## Search over biaxial strain in the (0001) plane for a wanted strain normal to the plane in Zr5CdPb3 (P6_3/mcm)

Which biaxial strain in the (0001) plane brings the strain normal to the plane of Zr5CdPb3 (P6_3/mcm) to -0.32 % within 0.07 %? MACE-MPA-0 runs in MACE 0.3.16 decide it. Choice of setting is restricted to -1, -0.5, +0.5 and +1 %.

Start at +1 %, giving -0.65 %. Value too low. Because a crystal that is stretched in a plane usually gets thinner across it, the search moves to -0.5 %. Result: 0.35 %. By a linear estimate the target lies at about +0.50 %. Next run at +0.5 %, the nearest setting: -0.33 %. This lies within tolerance. No further runs are needed.